**Finding a match for a specified surface energy among films that contain indium**

We searched among 13 films that contain indium for one with a surface energy of 0.37 J/m², within 0.05 J/m², calculating the surface energy with r2SCAN in the unnamed code for one candidate at a time. The following table gives, for each candidate, the mean nearest-neighbour distance known from earlier calculations.

| candidate | crystal structure | film | mean nearest-neighbour distance (Å) |
|---|---|---|---|
| In2S3(11-20) | R-3c | 9.9 Å | 2.526 |
| LaInCu2O4(010) | C2/m | 9.1 Å | 1.913 |
| GaInP2(11-20) | P3m1 | 4.0 Å | 2.339 |
| InAs(110) | zinc blende | 6.6 Å | 2.633 |
| In5AsP3N(010) | Imm2 | 6.1 Å | 2.433 |
| TaInSe2S2(001) | P2_1/c | 6.3 Å | 2.413 |
| GaInO3(001) | C2/m | 11.8 Å | 1.889 |
| TaInO4(001) | P2/c | 7.8 Å | 1.931 |
| AlInBiAs(11-20) | R3m | 15.6 Å | 2.568 |
| InBi(010) | Immm | 12.4 Å | 3.032 |
| GaInAsP(010) | Cm | 6.2 Å | 2.432 |
| InBiO3(11-20) | R3c | 11.7 Å | 2.122 |
| La4InTe3(100) | I4/mmm | 9.6 Å | 3.185 |

The choice of candidates was guided by earlier results for films that contain indium, in which a larger mean nearest-neighbour distance mostly goes together with a lower surface energy.

1. The search started with In2S3(11-20), whose surface energy comes out as 0.57 J/m².
2. As the value lies above the target, the search continued with InAs(110), which has a larger mean nearest-neighbour distance of 2.633 Å and gives 0.61 J/m².
3. Unexpectedly in light of the rule of thumb, InAs(110) brings the value further from the target, implying that more than the mean nearest-neighbour distance is involved. We then continued the search. As the value lies above the target, the search continued with InBi(010), which has a larger mean nearest-neighbour distance of 3.032 Å and gives 0.34 J/m².

Its value matches the target of 0.37 J/m² within the tolerance, so this is the crystal that was sought.